## Looking through crystals of two elements for a target value of transverse speed of sound

Question: which of 13 crystals of two elements has a transverse speed of sound of 3.2 km/s, within 0.1 km/s? The transverse speed of sound is calculated for one candidate at a time, with PBEsol in VASP. Listed below is the mean atomic mass of every candidate, known in advance.

| candidate | structure | mean atomic mass (u) |
|---|---|---|
| Au8Pt | I4/mmm | 196.8 |
| MnAl2 | P4/mmm | 36.3 |
| Ta2Cu | P4/mmm | 141.8 |
| V2In | I4/mmm | 72.2 |
| Si5Sn3 | P-4m2 | 62.1 |
| CoB | Pnma | 34.9 |
| CaCd2 | P6_3/mmc | 88.3 |
| Al3Ag | P-6m2 | 47.2 |
| ZrO2 | fluorite | 41.1 |
| InCu3 | Cu3Au type | 76.4 |
| Rh2W | Cmcm | 129.9 |
| TaPt3 | Cu3Au type | 191.5 |
| LaS | rock salt | 85.5 |

Among crystals of two elements, a higher mean atomic mass mostly goes with a lower transverse speed of sound, according to earlier results. The choice follows this. First candidate: LaS, with a transverse speed of sound of 2.7 km/s. The result lies below the target. The next candidate therefore has a lower mean atomic mass: Si5Sn3, at 62.1 u, which gives 3.2 km/s. This crystal fits the target, and the search ends after two runs.